**Searching crystals that contain selenium for a wanted minimum direct gap**

The aim here is to find, among 12 crystals that contain selenium, one with a minimum direct gap of 2.001 eV to within 0.080 eV. Each candidate is calculated in turn using MS2 in VASP. All calculations start from structures that had already been relaxed with r2SCAN.

The mean atomic mass is already known for each candidate and is listed below.

```
candidate    structure  mean atomic mass (u)
Mg2GeSnSe6          R3                  71.4
ZnAlGaSe4          I-4                  68.3
NbCu3Se2S2        Cmm2                  63.2
La2Mn2Se2O3     I4/mmm                  66.0
CdPbTeSe           R3m                 131.5
Nb2Pd3Se8         Pbam                  87.4
Pb3TeSe2         P-3m1                 151.2
MgCdSeS           P3m1                  61.9
Ag6SbPSe6           R3                  91.0
YVSe4         I4_1/amd                  76.0
Zn2SeS              Cm                  60.4
Mg4Te3Se         P-4m2                  69.9
```

Earlier work on crystals that contain selenium suggests a helpful rule for them: where the mean atomic mass is higher, the minimum direct gap is mostly smaller. This guides the choice.

First up is MgCdSeS, which gives 1.836 eV. With the result below the target, we try Zn2SeS, whose mean atomic mass of 60.4 u is lower. Its result is 2.022 eV. That makes it the crystal the search was after, and it ends after two runs.